One at a time, 9 crystals of three elements are calculated with PBEsol in FLEUR until one reaches a minimum direct gap of 1.9 eV, within 0.1 eV. The geometries used here were relaxed with PBE in an earlier step.

Known mean atomic masses of the candidates:

| candidate | structure | mean atomic mass (u) |
|---|---|---|
| YAlO3 | cubic perovskite | 32.78 |
| BaSc2Si2 | P4mm | 56.68 |
| Tl2BrCl | P4/mmm | 131.03 |
| Cu2ICl | Pmc2_1 | 72.36 |
| Al3InN4 | P-43m | 31.47 |
| Cu3AgBr4 | P-43m | 77.27 |
| ZrGeO4 | Cmmm | 37.98 |
| Ca2NF | R-3m | 28.29 |
| SrTiO3 | cubic perovskite | 36.70 |

Earlier results for crystals of three elements show that a higher mean atomic mass mostly goes with a smaller minimum direct gap. This guides the choice. First calculated is ZrGeO4: 1.2 eV. Below the target. Next is Ca2NF, whose mean atomic mass is lower at 28.29 u, giving 1.9 eV. The target is met by Ca2NF, at 1.9 eV, after two runs.